Which biaxial strain in the (001) plane gives Ni2Mo (Immm) a volume per atom of 12.595 Å³, within 0.020 Å³? We address this with PBE calculations in SIESTA. Calculations are available only at -1, 0, +1 and +2 %.

The first run, at +1 %, gives 12.419 Å³. The result to date is too low. The next step follows from the fact that stretching a crystal usually gives it more volume. Setting +2 % gives 12.584 Å³. The target, 12.595 Å³, is thus met within the tolerance. In total the search took two runs.